The aim is to find, among 14 crystals of space group C2 that contain selenium, a crystal whose band gap is 0.38 eV within 0.07 eV. Each candidate is calculated in turn with PBE in GPAW 26.7.0. The structures were not relaxed with the method used here but with PBEsol. The candidates and their known mean atomic masses are listed below.

| candidate | mean atomic mass (u) |
|---|---|
| ZnCdBi4Se8 | 117.5 |
| ZnIn4CdSe8 | 90.6 |
| MgGa2Se2S2 | 55.1 |
| MgZnHg2Se4 | 100.8 |
| Sn2Pb3Te3SeS | 135.3 |
| Al3InCd2Se8 | 75.2 |
| Te11Se | 123.5 |
| ZnGa2Te2Se2 | 88.3 |
| Be2Cd2Te3Se | 88.1 |
| ZrHfTeSeS2 | 90.1 |
| Al3GaAg4Te4Se4 | 88.0 |
| Hf2Se3S | 104.3 |
| Sn4Pb6Te6SeS3 | 132.9 |
| Mg2Cd2Te3Se | 91.9 |

Earlier results for crystals of space group C2 that contain selenium show that those with a higher mean atomic mass mostly have a smaller band gap. This guides the choice among the candidates. For ZnIn4CdSe8, the first candidate, the band gap is 0.86 eV. The result is above the target. A higher mean atomic mass is chosen next: Hf2Se3S, with 104.3 u, which gives 1.68 eV. Hf2Se3S does not follow the rule of thumb, as its result moved away from the target. Other factors besides the mean atomic mass play a role. Since the value is too high, Sn2Pb3Te3SeS is taken next for its higher mean atomic mass of 135.3 u. The result is 0.00 eV. The last two results, joined by a straight line, point to a mean atomic mass of about 128.3 u. Sn4Pb6Te6SeS3 is nearest among those left (132.9 u) and gives 0.00 eV. Since the value is too low, Te11Se is taken next for its lower mean atomic mass of 123.5 u. The result is 0.00 eV. This result is too low, so the next candidate should have a lower mean atomic mass. It is ZnCdBi4Se8, with a mean atomic mass of 117.5 u, and gives 0.36 eV. The crystal therefore meets the target. No further candidates were examined.